### Solution: choosing the share of Zr replaced by In that gives ZrN (rock salt) its wanted longitudinal speed of sound

For ZrN (rock salt), find the share of Zr replaced by In at which the longitudinal speed of sound comes to 6.359 km/s within 0.080 km/s. Each run is a calculation with PET-OMAD-S in UPET. Only the following settings are available: 0, 25, 50, 75 and 100 %.

The first run, at 0 %, gives 7.513 km/s. Result of the first run: too high, at an extreme setting. That leaves the settings on one side only. Next: 50 %, which gives 6.330 km/s. The search therefore ends here, after two runs, with a result close enough to 6.359 km/s. By interpolation, the setting for exactly 6.359 km/s is about 48.8 %.